Finding the biaxial strain in the (110) plane that gives VAu4 (I4/m) a chosen maximum atomic spin moment

Our question is at what biaxial strain in the (110) plane the maximum atomic spin moment of VAu4 (I4/m) reaches 1.89 μB, allowing a tolerance of 0.01 μB. To answer it, we run calculations with PBEsol in FLEUR MaX-R8.1. The structures used here were not relaxed with the same method but had been relaxed beforehand with PBE. Only -2.4, -1.2, 0, +1.2 and +2.4 % are available as settings for the runs, and any answer must be chosen from among them.

We begin with a first run at +2.4 %, which gives 1.94 μB. Since the first run sat at the edge of the available settings and its value was too high, all remaining candidates lie on one side. Of these, +1.2 % comes next, and it gives 1.90 μB. The result lies within the tolerance, which means the search is finished. Reaching 1.89 μB took two runs.